# Screening of crystals that contain cobalt for a chosen value of the elastic constant C11

Among 10 crystals that contain cobalt, I look for an elastic constant C11 of 217.83 GPa within 7.00 GPa. Each candidate is calculated in turn with MACE-MPA-0 in MACE 0.3.16.

The table gives the volume per atom of every candidate, as obtained in earlier calculations.

```
candidate,volume per atom (Å³)
Co3Pt2Si10 (C2/m),14.28
FeCo3Ni3Pd (P4mm),11.74
Fe7CoNi5Pd (P4mm),11.83
ZnFeCo2 (P4/mmm),11.94
GaCoNiCu (F-43m),11.78
Mn3Co5 (P3m1),10.71
Co2NiRu (P-6m2),11.83
CoGe (CsCl type),11.93
Co3IrSi4 (R3),11.47
Fe4Co3Ni (P4/mmm),11.70
```

For crystals that contain cobalt, earlier results indicate that the elastic constant C11 is mostly lower where the volume per atom is larger. This guides my choice.

Mn3Co5 is calculated first and gives 304.76 GPa.

Too high. A crystal with a larger volume per atom comes next, namely FeCo3Ni3Pd at 11.74 Å³, which gives 262.20 GPa.

The value lies above the target, so I select CoGe, with a larger volume per atom of 11.93 Å³. I find 214.93 GPa.

This crystal is the one sought, as its value is close enough to 217.83 GPa to meet the tolerance.